This search looks for the share of Hf replaced by Zr giving HfO2 (P2_1/c) an electronic permittivity of 4.71, with a tolerance of 0.02. Each run is an r2SCAN calculation in the unnamed plane-wave code. The set-up allows 0, 25, 50, 75 and 100 % only, so any answer has to come from one of these.

We begin at 100 %, which gives 4.85. As the opening run used the end-most setting and the result was too high, the search can only go one way from here. 75 % gave 4.78. The last two runs, joined by a straight line, point to roughly 50 %. Running at 50 %, the nearest available, gives 4.70. That is near enough to 4.71. Search finished after three runs.